Finding the biaxial strain in the (001) plane that gives AlP (zinc blende) a desired band gap

At which biaxial strain in the (001) plane does the band gap of AlP (zinc blende) come to 1.39 eV, within 0.01 eV? We settle this by calculations with PBE in Quantum ESPRESSO. Calculations are available only at the following settings: 0, +0.75, +1.5 and +2.25 %.

A first calculation at 0 % yields 1.63 eV. Starting at the limit of the range, the first run gave too high a value. The remaining settings all lie on one side of it. Of these, +1.5 % comes next. Its run gives 1.47 eV. From a linear estimate based on the last two runs, the target should be reached near +2.25 %. The closest setting we can use is +2.25 %, and it yields 1.40 eV. This is close enough to 1.39 eV to end the search, which took three runs in total.